The target for BN (zinc blende) is a volume per atom of 11.69 Å³, within 0.40 Å³. The setting to find is the share of N replaced by As, and rev-vdW-DF2 calculations in CP2K 2026.2 are used for it. The available settings are 0, 25, 50, 75 and 100 %, and no others.

At 0 %, the result is 5.95 Å³. Too low on the first run, at the edge of the range. Only one direction is left to search. With 25 %, the result is 7.80 Å³. The last two runs, joined by a straight line, point to about 78 %. So the next run is at 75 %, the nearest setting available, and it gives 11.66 Å³. That matches 11.69 Å³ within the tolerance, so no more runs are needed.